Finding the biaxial strain in the (001) plane that gives Ti4Si3Ge (P2/m) a target volume per atom

Runs with PBEsol in GPAW are to find the biaxial strain in the (001) plane at which the volume per atom of Ti4Si3Ge (P2/m) is 14.88 Å³, within 0.04 Å³. Settings other than -1.2, 0, +1.2 and +2.4 % cannot be run.

Run 1, at +2.4 %, gives 14.96 Å³. So far the value is too high. It is known that stretching a crystal usually gives it more volume, so the next run uses +1.2 % and gives 14.78 Å³. No setting meets the target. The target of 14.88 Å³ lies between the results for +1.2 % and +2.4 %, but neither is within tolerance. Closest is +2.4 %, with 14.96 Å³. A straight line between the two results reaches the target at about +1.9 %.